For Si4GeSnC4 (P3m1), the biaxial strain in the (10-10) plane that gives a volume per atom of 13.27 Å³, within 0.03 Å³, is sought here with MACE-MPA-0 in MACE. Calculations can be carried out only at the following settings: -2, -1, +1 and +2 %.

At +2 %, the first run gives 13.76 Å³. So far the result is too high, and stretching a crystal usually gives it more volume. This points to +1 % as the next setting, which yields 13.58 Å³. From a linear estimate through the last two runs, the target lies near −0.7 %. The run at −1 %, the closest available, gives 13.25 Å³. The search is complete, since this value is within the tolerance.